This search covers 13 crystals of three elements. The goal is a band gap of 3.402 eV within 0.200 eV, and we calculate candidates one at a time using HSE06 in VASP 6.6.1. The crystal structures used here had been relaxed beforehand with PBE.

The following table gives the known mean atomic mass of each candidate.

```
candidate	structure	mean atomic mass (u)
GeSn4C3	P-43m	73
NaLaO2	I4_1/amd	48
FeSO4	Cmcm	25
W2MoO9	P-3m1	51
KHgBr3	R3c	96
MgCo2O4	spinel	29
Al3As2P	Imm2	44
MgZn3Se4	P3m1	67
Ga2PN	P3m1	46
SnPb3Te4	Pm-3m	156
NaBiS2	R-3m	74
Ag3SbSe3	R3c	97
NaLiSe	half-Heusler	36
```

In earlier results for crystals of three elements, the ones whose mean atomic mass is higher mostly have a band gap that is smaller, so the mean atomic mass is a useful guide here. Our first calculation is for GeSn4C3 and gives 0.000 eV. Too low a value calls for a lower mean atomic mass. The candidate MgCo2O4, with 29 u, is calculated next and gives 4.084 eV. Drawing a straight line through the last two points, the target should sit at a mean atomic mass near 36 u. The closest remaining candidate is NaLiSe at 36 u, which gives 3.440 eV. This is the crystal we were looking for, so the search stops here.